**Matching a required mean nearest-neighbour distance within crystals of three elements**

Among 9 crystals of three elements, a mean nearest-neighbour distance of 2.670 Å, within 0.020 Å, is sought. Each candidate is calculated in turn with RPBE in VASP.

The candidates and their known mean atomic mass are as follows.

\begin{tabular}{lr}
\hline
candidate & mean atomic mass (u) \\
\hline
Ni2SiGe (Pmn2\_1) & 54.53 \\
RbYS2 (R-3m) & 59.62 \\
Sc3In2N5 (I4/mmm) & 43.45 \\
HfSi2N4 (I-42d) & 41.53 \\
HfWS8 (P422) & 61.88 \\
Al4AsP3 (P-43m) & 34.47 \\
Ti2CoPt (P4/mmm) & 87.44 \\
Sc3AlN4 (Pm-3m) & 27.23 \\
GaAgSi (half-Heusler) & 68.56 \\
\hline
\end{tabular}

Among crystals of three elements, those with a higher mean atomic mass have mostly had a larger mean nearest-neighbour distance in earlier results, and the search uses this.

First candidate: HfWS8. Its mean nearest-neighbour distance comes out as 2.279 Å. The value falls short of the target, so the next candidate has a higher mean atomic mass. Ti2CoPt, at 87.44 u, gives 2.675 Å. The result is within the tolerance. This crystal is the one sought, found after two runs.